Among 12 crystals that contain aluminium, a crystal with a transverse speed of sound of 7.40 km/s is sought, within a tolerance of 0.10 km/s. Each candidate is calculated in turn, with MEAM in LAMMPS. From previous calculations, the following values of the volume per atom are known for the candidates.

```json
[
  {"candidate": "AlN", "structure": "NiAs type", "volume per atom (Å³)": 9.0},
  {"candidate": "MgAl", "structure": "R-3m", "volume per atom (Å³)": 19.9},
  {"candidate": "Mg5Al3", "structure": "Amm2", "volume per atom (Å³)": 20.7},
  {"candidate": "Al3Co", "structure": "Cu3Au type", "volume per atom (Å³)": 13.8},
  {"candidate": "Al2CoNi", "structure": "Pmma", "volume per atom (Å³)": 11.9},
  {"candidate": "AlN", "structure": "rock salt", "volume per atom (Å³)": 8.6},
  {"candidate": "Al2CoNi", "structure": "P2_1", "volume per atom (Å³)": 12.5},
  {"candidate": "Al6CoNi2", "structure": "P-31m", "volume per atom (Å³)": 14.2},
  {"candidate": "AlCo", "structure": "CsCl type", "volume per atom (Å³)": 11.7},
  {"candidate": "Al5CoNi4", "structure": "P4/mmm", "volume per atom (Å³)": 11.9},
  {"candidate": "Al2CoNi", "structure": "P2/m", "volume per atom (Å³)": 11.9},
  {"candidate": "Al6Co", "structure": "Immm", "volume per atom (Å³)": 15.1}
]
```

Among crystals that contain aluminium, a larger volume per atom has in earlier results mostly gone with a lower transverse speed of sound, and the selection is made accordingly.

For AlCo, the first candidate, the calculation gave 4.26 km/s. The result falls short of the target. The next candidate is therefore AlN (rock salt), whose volume per atom is smaller at 8.6 Å³. Its result was 7.35 km/s. This identifies the crystal in question, and no further candidates were examined.